The task was to find the share of P replaced by As at which the volume per atom of B2PN (P3m1) reached 9.8 Å³, within 0.1 Å³. This was answered with calculations using GFN1-xTB in tblite. Only the settings 0, 33.3, 66.7 and 100 % were accessible to the calculations.

We started at 33.3 %, which gave 9.2 Å³. Because the value was too low and one run could not tell the direction, the next run was placed at 0 %. It gave 9.0 Å³. The result moved further from the target, so the search switched direction to 66.7 %, giving 9.5 Å³. The last step went the right way but not far enough, so the next run was made further on, at 100 %. It gave 9.8 Å³. That result was close enough to 9.8 Å³, so the search stopped after four runs.